Goal: the biaxial strain in the (0001) plane that brings the strain normal to the plane of Ge3Sn2 (R-3m) to 0.333 %, within 0.060 %. Each run is a calculation with PET-OMat-S in UPET 0.3.1. Runs are possible only at the following settings: -1.6, -0.8, +0.8 and +1.6 %.

First run: at +0.8 %, the value is -0.306 %.

The value so far is too low. Since a crystal that is stretched in a plane usually gets thinner across it, the next run moves to -0.8 %, which gives 0.320 %. The result is within the tolerance, so no further runs are needed. The search took two runs in total.